Search over biaxial strain in the (001) plane for the in-plane stress of MgHgI4 (P-4m2)

Calculations with PBE+D3(BJ) in GPAW determine the biaxial strain in the (001) plane at which the in-plane stress of MgHgI4 (P-4m2) comes to -0.172 GPa, within 0.030 GPa. The available settings are limited to -1.5, -0.75, +0.75 and +1.5 %.

The search starts at -1.5 %, which gives -0.337 GPa.

So far the value was too low. The next setting, +0.75 %, lies on the side indicated by the fact that more stretching needs more tensile stress. Its result was 0.152 GPa.

By a straight line through the two latest values, the target lies at about -0.74 %. At -0.75 %, the nearest setting, the result is -0.161 GPa.

The value is close enough to the target, so no further run is needed. The search took three runs.